Aim: to find the biaxial strain in the (0001) plane at which the in-plane stress of SnSe2 (CdI2 type) reaches -4.11 GPa, within 0.30 GPa. Method: PBE+D3(BJ) calculations in VASP 6.6.1. Calculations can be carried out at the following settings only: -3, -1.5, +1.5 and +3 %.

First setting: -1.5 %. Result: -1.81 GPa. The current result is too high. It is known that more stretching needs more tensile stress, so the search moves to -3 %, where the value is -3.91 GPa. This meets the target of -4.11 GPa within the tolerance, and the search stops here.